The question was at which share of As replaced by P the band gap of CdAs2 (I4_122) reached 0.49 eV, within 0.02 eV. It was answered with PBEsol calculations in the unnamed plane-wave code. Runs were available for 0, 25, 50, 75 and 100 %, and only for these.

The first run, at 100 %, gave 0.70 eV.

Next came 75 %, which gave 0.62 eV. It was chosen because the first run, made at an extreme setting, had given a value that was too high, leaving settings on one side only.

The straight line through the last two points crossed the target at about 34 %. At 25 %, the nearest setting, the result was 0.41 eV.

Taking a straight line through the previous two runs, the target lay at about 44 %. 50 % was the nearest setting available and gave 0.49 eV.

The search ended here, since the result was within the tolerance.